Which of 13 crystals with the antifluorite structure has a density of 7.081 g/cm³, within 0.300 g/cm³? Candidates were calculated one at a time using SevenNet-l3i5 in SevenNet 0.13.0.

Known values of the mean atomic mass for the candidates are tabulated below.

| candidate | mean atomic mass (u) |
|---|---|
| Be2C | 10.01 |
| Cu2S | 53.05 |
| Li2S | 15.31 |
| Ni2P | 49.45 |
| Al2Mo | 49.97 |
| Rb2Se | 83.30 |
| Li2O | 9.96 |
| Ni2Si | 48.49 |
| Ga2Au | 112.14 |
| Cu2Se | 68.69 |
| Al2Au | 83.64 |
| Li2Te | 47.16 |
| Pt2Si | 139.41 |

The candidates were ordered using a trend found in earlier results for crystals with the antifluorite structure: those with a higher mean atomic mass mostly had a higher density. The initial candidate, Cu2S, yielded a density of 6.176 g/cm³. Too low. The next candidate, Cu2Se, had a higher mean atomic mass (68.69 u) and gave 6.977 g/cm³. This crystal matched the requirement, and the search ended after two runs.